In this part we want to find which of 12 crystals of three elements has a Debye temperature of 490 K, within 20 K. The Debye temperature is calculated for one candidate at a time with PET-OMat-S in UPET 0.3.1. Earlier calculations give us the mean nearest-neighbour distance of each candidate, listed in the following table.

```
candidate,structure,mean nearest-neighbour distance (Å)
InAu2Pd,P4/mmm,2.92
CoPdSi,half-Heusler,2.38
TiTaRe2,P4mm,2.73
CaLi2Ag3,P-3m1,2.77
WMoSi4,P2_1/m,2.61
TiCu2Mo,Pmmm,2.61
FeNiSb,half-Heusler,2.54
Mg8SiGe3,Pm-3m,2.77
AuPd3Sn4,C2/m,2.76
Pt2SiGe,Pmma,2.48
Zr3CN2,P2_1/m,2.30
AlIn5P6,Pm,2.51
```

Our choice was guided by earlier results for crystals of three elements, where those with a larger mean nearest-neighbour distance mostly have a lower Debye temperature. The first candidate is CaLi2Ag3, and its Debye temperature comes out as 212 K. The result is too low. CoPdSi, with a mean nearest-neighbour distance of 2.38 Å, is a candidate with a smaller mean nearest-neighbour distance, and it gives 378 K. The value is below the target, so we picked Zr3CN2, which has a smaller mean nearest-neighbour distance (2.30 Å). Its result is 650 K. So the search stops here. To reach the target of 490 K, the mean nearest-neighbour distance would need to lie between 2.30 Å and 2.38 Å, judging from our results and the rule behind the search. None of the untried candidates has a mean nearest-neighbour distance in that window. The nearest result came from CoPdSi, at 378 K.